Here we search for the thickness of a film with (0001) faces that gives MgSnO3 (R-3) a band gap of 2.72 eV, with a tolerance of 0.01 eV, by running BLYP+D3(BJ) calculations in SIESTA 5.4.2. Before these calculations, the crystal structures had been relaxed with a different method, PBE. Runs are available at 4.8, 9.5, 14.3 and 19 Å and at no other settings.

Starting at 4.8 Å, the calculation returns 2.96 eV. The value from the first run, made at the end of the range, is too high. The remaining settings all lie on one side, so 9.5 Å comes next. It yields 2.85 eV. We are closer but not there yet. A run further on, at 19 Å, gives 2.66 eV. Since 9.5 Å and 19 Å bracket the target, the next run goes in between, at 14.3 Å. The result is 2.73 eV. We are now close enough to the target of 2.72 eV, and the search is complete after four runs.

The runs described so far are summarised below, in the order in which they were done.

| thickness (Å) | band gap (eV) |
|---|---|
| 4.8 | 2.96 |
| 9.5 | 2.85 |
| 19 | 2.66 |
| 14.3 | 2.73 |